The question here is at which pressure the volume per atom of AlIn2Sb2P (C2/m) reaches 24.0 Å³, to within 0.2 Å³. We answer it with PBE calculations in VASP. The runs are restricted to 0, 2, 4 and 6 GPa. No other settings can be used.

A first calculation at 0 GPa yields 26.8 Å³.

The value so far is too high. Since pressure lowers the volume per atom, the next run moves to 4 GPa, which gives 24.1 Å³.

That is within the tolerance, and the search is complete.